# Screening sheets that contain gallium by ionisation energy

Which of 12 sheets that contain gallium has an ionisation energy of 6.126 eV, within 0.060 eV? We calculate the ionisation energy one candidate at a time with PBE+D3(BJ) in GPAW 26.7.0. From earlier calculations we already know the band gap of every candidate. The table collects these values.

```
candidate                             form  band gap (eV)
Ga3SeS2                       single layer           2.21
Ga5InSe6                      single layer           1.91
Ga2Te2ICl                         2 layers           1.63
Ga5In3Se8                     single layer           1.76
Li3AlGa2S6                    single layer           2.76
GaInSeS      turned 180°, Se over a hollow           1.15
Ga2In4TeSe5                       2 layers           0.94
Ga5InTe6                          2 layers           1.19
GaS                     parallel, S over S           2.24
GaSBr                             2 layers           1.41
Ta2GaBiSe8                    single layer           0.42
GaTe               turned 180°, Te over Ga           0.83
```

Earlier results on sheets that contain gallium guide the search. In that group, crystals whose band gap is larger mostly have a higher ionisation energy.

A first calculation for Ga5In3Se8 yields 5.827 eV. We need a larger band gap and take Ga3SeS2, with 2.21 eV. It returns 6.082 eV. This meets the target 6.126 eV, so this crystal is the one we look for. The search ends after two runs.